## Searching among films that contain titanium for a target density of states near the Fermi level

The task is to find, among 14 films that contain titanium, a crystal with a density of states near the Fermi level of 0.36 states/eV per atom, within 0.06 states/eV per atom. Candidates are calculated one after another with PBEsol in Quantum ESPRESSO.

Values of the mean nearest-neighbour distance from earlier calculations are available for all candidates and are listed below.

| candidate | crystal structure | film | mean nearest-neighbour distance (Å) |
|---|---|---|---|
| Ti3CN2(10-10) | P-3m1 | 7.8 Å | 1.9710 |
| TiNbCu2(100) | P2/m | 4.8 Å | 2.6059 |
| HfTiNbN3(110) | I4mm | 4.4 Å | 2.1080 |
| TiCu(001) | P4/nmm | 5.8 Å | 2.5498 |
| TiTaRu2(100) | Pmma | 6.6 Å | 2.6089 |
| Ti2InC(11-20) | P6_3/mmc | 7.8 Å | 2.2640 |
| TiRuO4(100) | Cmmm | 6.4 Å | 1.8733 |
| Ti3Au(111) | Cu3Au type | 13.9 Å | 2.8177 |
| TiTa(010) | Cmmm | 13.7 Å | 2.7317 |
| Ti3Sn(0001) | P6_3/mmc | 7.0 Å | 2.8345 |
| ZrTiC(11-20) | R3m | 8.0 Å | 2.1020 |
| Ti4Al2CN(10-10) | P-3m1 | 5.2 Å | 2.1981 |
| Ti4AlCoN2(11-20) | P-6m2 | 5.9 Å | 2.1104 |
| Ti4VN5(001) | Immm | 7.4 Å | 2.0024 |

In earlier results for films that contain titanium, the mean nearest-neighbour distance and the density of states near the Fermi level mostly rise together: a larger mean nearest-neighbour distance goes with a higher density of states near the Fermi level. This is used to select the next candidate. For TiTaRu2(100), taken first, the result is 0.79 states/eV per atom. Since the value lies above the target, Ti2InC(11-20) follows, with its smaller mean nearest-neighbour distance of 2.2640 Å. It yields 0.86 states/eV per atom. Against expectation, the result for Ti2InC(11-20) is further from the target than before. Other factors besides the mean nearest-neighbour distance must play a role. We continue. Since the value lies above the target, Ti3CN2(10-10) follows, with its smaller mean nearest-neighbour distance of 1.9710 Å. It yields 0.40 states/eV per atom. This agrees with the target of 0.36 states/eV per atom within the tolerance, which identifies the crystal sought after three runs.